Which strain along [001] under uniaxial stress gives Pb5Se4S (Immm) a volume per atom of 29.186 Å³, to within 0.020 Å³? r2SCAN runs in VASP settle this. The accessible settings are limited to 0, +1.2, +2.4 and +3.6 %.

First run: 0 %, giving 28.919 Å³. So far the value is too low, and stretching a crystal usually gives it more volume. Hence the next run uses +2.4 %. Result: 29.177 Å³. The target 29.186 Å³ is met within the tolerance, and the search ends.